Search over biaxial strain in the (001) plane for a given in-plane stress of Fe5Co2 (Fmmm)

The aim is to find the biaxial strain in the (001) plane at which the in-plane stress of Fe5Co2 (Fmmm) reaches -9.774 GPa, within 0.800 GPa. This is determined from EAM calculations in LAMMPS. The available settings are limited to -2.4, -1.2, +1.2 and +2.4 %.

The first run, at -1.2 %, gives -4.492 GPa. So far the result is too high. It is known that more stretching needs more tensile stress. This points to -2.4 % as the next setting, and it gives -9.698 GPa. This is within the tolerance, and the search ends here.